## Finding the share of Ga replaced by In that gives Ga3AlAs4 (Pm) a desired formation energy

The aim here is to find the share of Ga replaced by In at which Ga3AlAs4 (Pm) has a formation energy of -0.277 eV/atom to within 0.004 eV/atom. We address this with PET-OMat-S in UPET. Runs are available at 0, 16.7, 50, 83.3 and 100 % and at no other settings.

Beginning at 83.3 %, we find -0.290 eV/atom.

This is too low, and a single run does not tell us which way to go, so we made a second run at 100 %. It gives -0.278 eV/atom. That result lies within the tolerance, and no further runs were needed. The search took two runs in total.